To find the biaxial strain in the (110) plane at which NbAs (I4_1md) has a density of 7.995 g/cm³, within 0.030 g/cm³, a series of PBEsol calculations was run in Quantum ESPRESSO 7.5. Only the settings -2, -1, 0, +1 and +2 % were available for the runs.

Starting from 0 %, the first result is 8.105 g/cm³.

At this point the result is too high. It is known that stretching a crystal usually lowers its density. This points the search toward +1 %, where the value is 7.980 g/cm³. This is within the tolerance of the target, so the search ends here.